## Finding the biaxial strain in the (0001) plane that gives SrGaSnH (P3m1) a chosen Debye temperature

We look for the biaxial strain in the (0001) plane that brings the Debye temperature of SrGaSnH (P3m1) to 300 K within 1 K, using PBEsol in Quantum ESPRESSO. The set of possible settings consists of -0.8, 0, +0.8 and +1.6 % and nothing in between.

The search begins at 0 %, which gives 297 K.

This falls short of the target, and one point cannot tell the direction. A second run at -0.8 % gives 300 K.

This matches the target 300 K within the tolerance, so no further run is needed. The search uses two runs.